This section describes how I searched 11 crystals of space group R-3m that contain selenium for a minimum direct gap of 1.78 eV (within 0.10 eV), computing the minimum direct gap for each candidate in turn with G0W0@PBE in VASP 6.6.1. The structures used here are those obtained from an earlier relaxation with PBEsol.

The table below gives the known mean atomic mass for every candidate.

```
candidate,mean atomic mass (u)
Mg2SeS,39.9
SrMgSe2,67.5
NaYSe2,67.5
Pb2SeS,131.4
LiSbSe2,71.7
NaInSe2,73.9
LiYSe2,63.4
YTlSe2,112.8
Pb2TeSe,155.2
Ge2TeSe,88.0
LiInSe2,69.9
```

For crystals of space group R-3m that contain selenium, earlier calculations show that the minimum direct gap mostly falls as the mean atomic mass rises: a higher mean atomic mass usually comes with a smaller minimum direct gap. This guided my choice. The minimum direct gap of LiSbSe2, the first candidate, is 1.02 eV. To raise the result, I turned to LiYSe2, which has a lower mean atomic mass of 63.4 u. Its result is 3.83 eV. Linearly, the last two results suggest a mean atomic mass of roughly 69.5 u. The nearest remaining candidate, LiInSe2 (69.9 u), gives 1.83 eV. With this result, the crystal meets the target value 1.78 eV, and no further candidates were needed.